We search for the biaxial strain in the (001) plane that brings the minimum direct gap of TaAgO3 (cubic perovskite) to 4.04 eV within 0.01 eV, using HSE06@PBE in GPAW 26.7.0. The structures are relaxed with PBEsol first and then used as they are. The setup permits calculations at -3, -2, -1 and 0 % and at no other settings.

The first run, at 0 %, gives 4.19 eV. The search opens at the extreme end of the range, and the result there is too high. That leaves settings on one side only. We run -1 % next and obtain 4.12 eV. From the last two runs, a linear estimate gives about -2.1 %. The closest setting is -2 %, and it gives 4.04 eV. This is close enough to 4.04 eV to meet the tolerance, so no further runs follow.